For Ge3Sn3N8 (R-3m), the biaxial strain in the (11-20) plane is varied until the in-plane stress reaches -9.66 GPa within 0.90 GPa. Each run is a PBEsol calculation in VASP 6.6.1. No values are stored for settings other than -2, -1, +1 and +2 %.

Starting at -1 % gives a value of -4.64 GPa. So far the result is too high, and more stretching needs more tensile stress. This points to -2 % as the next setting. It gives -9.48 GPa. That result is close enough to -9.66 GPa, and the search stops after two runs.